Calculations with PBE in CP2K were used to find the biaxial strain in the (100) plane at which Cd3Te2S (I-4m2) has a density of 5.21 g/cm³, within 0.01 g/cm³. Runs can only be carried out at the following settings: -1, 0, +1 and +2 %.

The first run, at 0 %, gave 5.27 g/cm³. The run so far gave a value that is too high, and stretching a crystal usually lowers its density. This points towards +1 %, which was run next and gave 5.21 g/cm³. The tolerance is met by this value, so the search was concluded.